For Al3B5N8 (C2), we vary the biaxial strain in the (100) plane until the band gap matches 2.892 eV to within 0.009 eV, calculated with rev-vdW-DF2 in Quantum ESPRESSO. The accessible settings are restricted to -1.5, 0, +1.5 and +3 %.

We start at 0 % and obtain 3.018 eV. The value is too high. To learn which way to move, a second run at +1.5 % is made, giving 2.948 eV. Linear estimation from the two latest runs gives about +2.7 %. The nearest available setting is +3 %, which returns 2.898 eV. The result is close enough to the target of 2.892 eV, so no further runs are needed.